**Finding the thickness of a film with (10-10) faces at which CuSn (NiAs type) reaches a target mean nearest-neighbour distance**

At which thickness of a film with (10-10) faces does the mean nearest-neighbour distance of CuSn (NiAs type) come to 2.607 Å, within 0.001 Å? This was determined from PBE calculations in GPAW. Within this study, runs can be made at 3.6, 7.3, 10.9 and 14.6 Å and at no other setting.

A first calculation at 3.6 Å results in 2.576 Å. 7.3 Å was tried next, because the first run, made at the end of the range of settings, gave a value that was too low and left candidates on one side only. It gave 2.582 Å. Continuing beyond the previous setting to 14.6 Å gives 2.608 Å. This lies within the tolerance, and the search for 2.607 Å ended after three runs.

The runs described above are listed below in the order in which they were performed.

\begin{tabular}{lr}
\hline
thickness (Å) & mean nearest-neighbour distance (Å) \\
\hline
3.6 & 2.576 \\
7.3 & 2.582 \\
14.6 & 2.608 \\
\hline
\end{tabular}